**Finding the biaxial strain in the (001) plane that gives Al2GaSb2As (Imm2) the wanted volume per atom**

Target: a volume per atom of 27.99 Å³ for Al2GaSb2As (Imm2), within 0.02 Å³, to be reached by adjusting the biaxial strain in the (001) plane. Runs use PBE in GPAW 26.7.0. We can run at 0, +0.5, +1 and +1.5 %, nothing in between.

The first run, at 0 %, gives 27.84 Å³. Stretching a crystal usually gives it more volume. With the current value too low, that points to +0.5 %, which gives 27.99 Å³. The search ends with this run, as the result lies within the tolerance.